### A crystal with the target surface energy among films with (010) faces that contain gallium

This entry records a search among 8 films with (010) faces that contain gallium for a surface energy of 0.726 J/m², within 0.030 J/m². I run PET-OMat-S in UPET for one candidate at a time.

I list the mean nearest-neighbour distance of each candidate here, as known from earlier calculations.

| candidate | crystal structure | film | mean nearest-neighbour distance (Å) |
|---|---|---|---|
| ZrGa2(010) | Cmmm | 6.4 Å | 2.849 |
| SrAl2Ga2(010) | C2/m | 4.4 Å | 2.793 |
| Al3Ga2As3P2(010) | Cm | 5.9 Å | 2.394 |
| Ga3Sb2P(010) | Imm2 | 6.2 Å | 2.501 |
| AlGaInN3(010) | Cm | 8.1 Å | 1.920 |
| AlGaInP3(010) | Cm | 6.0 Å | 2.391 |
| SrGa2In2(010) | Imm2 | 9.8 Å | 2.901 |
| Al3Ga2Sb5(010) | Cm | 4.4 Å | 2.640 |

The choice is guided by earlier results for films with (010) faces that contain gallium, where a larger mean nearest-neighbour distance has mostly come with a lower surface energy. I start with Ga3Sb2P(010), which gives 0.479 J/m². The value falls short, so the next candidate is AlGaInP3(010), with the smaller mean nearest-neighbour distance of 2.391 Å. I get 0.761 J/m². Going by a straight line through the last two results, the target lies near a mean nearest-neighbour distance of 2.405 Å. The closest remaining candidate is Al3Ga2As3P2(010), at 2.394 Å, which gives 0.748 J/m². That matches the target of 0.726 J/m², so the search ends here after three runs.